We look for the pressure that brings the lattice parameter b of Sb2Te2S (Cm) to 4.0449 Å, within 0.0050 Å, using rev-vdW-DF2 calculations in VASP. Only the settings 0, 1.5, 3, 4.5 and 6 GPa are available for runs.

Starting at 0 GPa, the result is 4.1246 Å. 1.5 GPa is chosen next, because the value is too high and pressure usually shortens the lattice parameters. It gives 4.0956 Å. A straight line through the last two runs reaches the target at about 4.1 GPa. The nearest available setting is 4.5 GPa, which gives 4.0443 Å. The target 4.0449 Å is met within the tolerance, and the search ends.